**Finding the strain along [11-20] under uniaxial stress that gives BN (R3m) a chosen maximum zone-centre phonon frequency without LO shift**

For BN (R3m), we look for the strain along [11-20] under uniaxial stress that gives a maximum zone-centre phonon frequency without LO shift of 1379.49 cm⁻¹ (within 6.00 cm⁻¹). Calculations with r2SCAN+rVV10 in VASP 6.6.1 will tell us. We can only run the calculation at a fixed set of settings. These are -2, -1, 0, +1 and +2 %.

First try: +1 %. This gives 1350.63 cm⁻¹. The result lies below the target. One run gives no direction, so we test −1 %. That gives 1392.98 cm⁻¹. Draw a straight line through the last two runs. It reaches the target at about −0.4 %. The nearest available setting is 0 %. It gives 1364.06 cm⁻¹. So the available settings are not fine enough. The target of 1379.49 cm⁻¹ falls between the results for −1 % and 0 %, two neighbours, and both miss. The closer result is for −1 %: 1392.98 cm⁻¹. A linear estimate places the target at about −0.5 %.

The runs above are summarised below. Read the table from top to bottom to follow the order of work.

| strain (%) | max. phonon at Γ, no LO shift (cm⁻¹) |
|---|---|
| 1 | 1350.63 |
| −1 | 1392.98 |
| 0 | 1364.06 |